**Screening crystals of three elements by volume per atom**

Among 12 crystals of three elements, you look for a volume per atom of 39.74 Å³, with a tolerance of 0.70 Å³. The calculations run one by one in Quantum ESPRESSO 7.5 with PBE. Here is the known mean atomic mass of each candidate.

| candidate | mean atomic mass (u) |
|---|---|
| NiIrSi2 (Pmm2) | 76.77 |
| Mn3GaC (Pm-3m) | 49.31 |
| Al5As3P2 (R3m) | 42.16 |
| AlBi3O6 (Cm) | 74.99 |
| Co2NiPt (P4mm) | 92.91 |
| YHfNi4 (F-43m) | 83.69 |
| Ti6CN5 (C2/m) | 30.77 |
| Al4Sb3As (Amm2) | 68.52 |
| Mg5Zn2O7 (I4/mmm) | 26.02 |
| Pb2SbBr (P3m1) | 154.02 |
| BSbO4 (P3_121) | 32.76 |
| Zn2SO (P-4m2) | 44.70 |

Earlier results for crystals of three elements show that a higher mean atomic mass mostly goes with a larger volume per atom. We use this to choose the next candidate.

First you compute Al4Sb3As and get 28.41 Å³. To raise the value, you take YHfNi4, with a higher mean atomic mass (83.69 u), and obtain 14.63 Å³. YHfNi4 goes against the rule of thumb and takes the value further from the target. Clearly the mean atomic mass alone does not decide, and you carry on. Since the value falls short of the target, Pb2SbBr comes next, with a higher mean atomic mass of 154.02 u. It gives 39.45 Å³. The value is close enough to 39.74 Å³, so this crystal is the answer.